Which share of As replaced by Sb gives Al5GaAs5P (Pm) the wanted mean nearest-neighbour distance

We search for the share of As replaced by Sb that brings the mean nearest-neighbour distance of Al5GaAs5P (Pm) to 2.49 Å, with a tolerance of 0.01 Å. Each run uses PBE in VASP 6.6.1. The choice of settings is limited to 0, 40, 60, 80 and 100 %.

Starting at 100 % gives 2.59 Å.

The first result, taken at an end of the range, was too high. This leaves only one direction open. Running with 80 % gives 2.55 Å.

The step helped but was too small. At 60 % the result is 2.53 Å.

The last step went the right way but not far enough. The next run, at 40 %, gives 2.49 Å.

With 2.49 Å at 40 %, the target of 2.49 Å is met after four runs.